Problem: which of 14 crystals that contain silver has a maximum zone-centre phonon frequency without LO shift of 192 cm⁻¹ within 7 cm⁻¹? The maximum zone-centre phonon frequency without LO shift is calculated one candidate at a time with PBE in CP2K.

For each candidate, the mean nearest-neighbour distance is available from earlier calculations. The values are these:

| candidate | structure | mean nearest-neighbour distance (Å) |
|---|---|---|
| LiAgSe | P4/mmm | 2.57 |
| LiGaAgPt | F-43m | 2.72 |
| Ca2InAg | Amm2 | 3.12 |
| AlAg | WC type | 2.81 |
| AgCl | wurtzite | 2.63 |
| Ta3Ag | Cu3Au type | 2.94 |
| Al3AgSn | Cm | 2.84 |
| AgGaS2 | I-42d | 2.38 |
| CrAgSe2 | R3m | 2.56 |
| TiAl2Ag | P4/mmm | 2.81 |
| AgPb | CsCl type | 3.19 |
| CuAgGeTe3 | Cm | 2.65 |
| AgAu3Se2 | R-3m | 2.74 |
| ScAg | CsCl type | 2.98 |

In earlier results for crystals that contain silver, the maximum zone-centre phonon frequency without LO shift mostly falls as the mean nearest-neighbour distance rises: a larger mean nearest-neighbour distance goes with a lower maximum zone-centre phonon frequency without LO shift. The candidates are chosen accordingly. Calculation begins with AgPb, which gives 72 cm⁻¹. Too low. Next: Al3AgSn, with a smaller mean nearest-neighbour distance (2.84 Å). Result: 316 cm⁻¹. A linear estimate gives about 3.02 Å for the mean nearest-neighbour distance required. Among the candidates not yet calculated, ScAg is closest at 2.98 Å. Its result is 158 cm⁻¹. From a straight line through the two latest results, the mean nearest-neighbour distance sought is about 2.95 Å, so Ta3Ag, whose mean nearest-neighbour distance of 2.94 Å is nearest among those remaining, is calculated next. It gives 185 cm⁻¹. This crystal is the one sought, and the search ends after four runs.